The question here is at which pressure the volume per atom of Mg4SiSnO8 (P2/m) reaches 9.92 Å³, to within 0.03 Å³. We answer it with rigid-ion Morse calculations in LAMMPS. Keep in mind that the search is limited to the settings 0, 3, 6 and 12 GPa, because runs can only be carried out at these.

We begin at 0 GPa and obtain 10.27 Å³.

The result so far is too high. Since pressure lowers the volume per atom, the next setting should lie on the side that corrects this, so we ran 6 GPa, which gave 9.92 Å³. This meets the target: at 6 GPa, the value is 9.92 Å³. The search took two runs.